I wanted to find the strain along [100] under uniaxial stress at which TaNbN2 (C2/m) has a density of 11.586 g/cm³ (tolerance 0.004 g/cm³), so I ran Quantum ESPRESSO 7.5 with PBE at several settings. Runs are possible only at -2.4, -1.6, -0.8 and 0 %.

I started at 0 % and got 11.532 g/cm³.

The last result was too low, and since stretching a crystal usually lowers its density, −1.6 % was the sensible next setting. That run gave 11.587 g/cm³.

That falls within the tolerance, so I did not need further runs. It took two runs in all.